**Finding the strain along [001] under uniaxial stress that gives Ti2Ta2NbVC6 (Amm2) a target mean nearest-neighbour distance**

The goal is a mean nearest-neighbour distance of 2.09 Å, within 0.01 Å, for Ti2Ta2NbVC6 (Amm2), and the setting we vary is the strain along [001] under uniaxial stress. All runs use r2SCAN in GPAW 26.7.0. Only the settings -4.5, -3, -1.5 and 0 % are available for runs, so the search is limited to these.

At 0 %, the first calculation yields 2.14 Å. Our current value is too high. Physics points the way here: stretching a crystal usually moves its atoms apart. Following that, we moved to -1.5 % and obtained 2.12 Å. The last step went the right way but not far enough, so the next run goes further, to -4.5 %. It gives 2.06 Å. A linear estimate based on the last two runs suggests about -3.0 %, so the next run is at -3 %, which comes out at 2.09 Å. This lies within the tolerance of the target, so the search ends here, after four runs.